Calculations with PBE, performed in VASP, are used to find the strain along [110] under uniaxial stress at which RuSi (CsCl type) has a maximum zone-centre phonon frequency without LO shift of 275.63 cm⁻¹, allowing a deviation of 4.00 cm⁻¹. Calculations are available only at the settings -3, -2, -1 and 0 %.

The search begins at -2 %, where the result is 264.09 cm⁻¹.

The first result falls short of the target. To learn which way the value changes, a second run is made at -3 %, and it yields 283.96 cm⁻¹. Although the target of 275.63 cm⁻¹ lies between the results for -3 % and -2 %, which are adjacent settings, neither result is within the tolerance. Of the two, -3 % comes closest, giving 283.96 cm⁻¹. Interpolating linearly between them, the target would be reached at about -2.6 %.